There are 12 candidates, all crystals that contain zinc. The goal is a formation energy of -1.7051 eV/atom, with a tolerance of 0.0600 eV/atom. Calculations use PBEsol+D3 in SIESTA, one crystal at a time. Each candidate's mean atomic mass is listed below. No calculation is needed for it.

| candidate | structure | mean atomic mass (u) |
|---|---|---|
| MgZnO2 | Cm | 30.4 |
| ZnSnO3 | R3c | 46.4 |
| Mg2ZnCdO4 | Pm | 36.3 |
| Zn2HgSe2S | I-4m2 | 86.9 |
| Ca2ZnN2 | I4/mmm | 34.7 |
| ZnCd3O4 | P-43m | 58.3 |
| MgZnI4 | P2/m | 99.5 |
| ZnHgTeSe | Pmm2 | 118.1 |
| Zn2SeS | Cm | 60.4 |
| ZnO | zinc blende | 40.7 |
| Zn2SeS | P3m1 | 60.4 |
| MgZnBr4 | P2/m | 68.2 |

Among crystals that contain zinc, a higher mean atomic mass mostly goes with a higher formation energy. Earlier results show this. The choice of candidate follows it.

Candidate one is MgZnO2. Result: -2.1571 eV/atom.

The value lies below the target. A candidate with a higher mean atomic mass is needed. ZnSnO3, at 46.4 u, gives -1.6784 eV/atom.

This is the crystal that was looked for. The search took two runs.